Calculations with HSE06 in VASP are used to find the biaxial strain in the (110) plane at which the strain normal to the plane of KTaO3 (cubic perovskite) comes to 1.406 %, allowing a deviation of 0.100 %. The available settings are restricted to -2, -1, +1 and +2 %, and no intermediate values can be computed.

At -1 %, the starting point, the result is 0.662 %. The next run uses -2 % and gives 1.337 %. This setting was chosen because the value so far was too low, and a crystal that is stretched in a plane usually gets thinner across it. It agrees with the target of 1.406 % within the tolerance, which concludes the search.